# Searching crystals that contain aluminium for a wanted band gap

Here we ask which of 13 crystals that contain aluminium comes within 0.100 eV of a band gap of 1.076 eV. Calculations with vdW-DF-cx in Quantum ESPRESSO 7.5 are run for one candidate after another. For the geometry, we relied on structures that had already been relaxed with r2SCAN.

The mean atomic mass of the candidates is already available and is listed here.

| candidate | mean atomic mass (u) |
|---|---|
| TaAl6Cu (P4/mmm) | 50.8 |
| Al4AsN3 (Pm-3m) | 28.1 |
| AlIn2As2P (Cm) | 72.9 |
| Al6SbAs3P2 (Cm) | 47.5 |
| AlGaRh2 (Heusler) | 75.6 |
| Sc2AlInN4 (Pmm2) | 36.0 |
| AlN (rock salt) | 20.5 |
| Al3Cu4Ru3 (Pm) | 63.8 |
| AlRh (CsCl type) | 64.9 |
| Al2GaAs3 (P3m1) | 58.1 |
| Al2In (CdI2 type) | 56.3 |
| Sc4AlGaIn2N8 (Fmm2) | 38.6 |
| LaScAl2O6 (Imm2) | 33.4 |

Earlier results show that, for crystals that contain aluminium, the band gap is mostly smaller where the mean atomic mass is higher. This is the rule we use to pick candidates.

Starting with AlN, we find a band gap of 4.623 eV. We are too high, which points to a crystal with a higher mean atomic mass. With 63.8 u, Al3Cu4Ru3 fits, and it gives 0.000 eV. A straight line through the last two results puts the target at a mean atomic mass of about 53.7 u. Of the candidates left, Al2In comes nearest (56.3 u), and it gives 0.000 eV. The value lies below the target, so we turn to Al6SbAs3P2, whose mean atomic mass of 47.5 u is lower. It comes out at 1.109 eV. This crystal matches the target of 1.076 eV, so the search ends after four runs.